Which of 13 crystals of three elements has an effective electron mass of 0.86 mₑ, within 0.07 mₑ? To find out, I calculated the effective electron mass for one candidate at a time. I used r2SCAN in VASP 6.6.1. Before these calculations, all structures were relaxed with PBE. For each candidate, the minimum direct gap is already known from earlier work. The table shows these values.

```
candidate  structure  minimum direct gap (eV)
YNbO4           P2_1                      3.5
SnSiO4           I-4                      3.9
Mg5SeS4          R3m                      3.3
SnAs2S4         Pnma                      0.9
Cd7Se2S5         R3m                      1.0
LaNbO4        Pmc2_1                      3.3
AlInP2           R3m                      1.9
Ge2SnS3           Cm                      1.3
Sc5In2N7      I4/mmm                      0.7
Zr3GeO8         Amm2                      3.1
TiSiO4         F-43m                      4.7
TiSi5N8         R-3m                      1.3
Ta3SbO10        Amm2                      3.6
```

The choice of candidate follows earlier results. For crystals of three elements, the minimum direct gap and the effective electron mass mostly rise together.

The first crystal to be calculated is Mg5SeS4. It gives 0.26 mₑ. Since the value is too low, the search moves to a larger minimum direct gap. The next candidate is SnSiO4, with 3.9 eV. It gives 0.60 mₑ. Following a linear estimate, the target should lie at a minimum direct gap of about 4.4 eV. No remaining crystal is closer to this than TiSiO4, at 4.7 eV. Its result is 4.03 mₑ. After three runs, no matching crystal was found. The search rule and the earlier results set the expected minimum direct gap between 3.9 eV and 4.7 eV. However, no untried candidate has a minimum direct gap in this interval. The nearest result belongs to SnSiO4, with a value of 0.60 mₑ.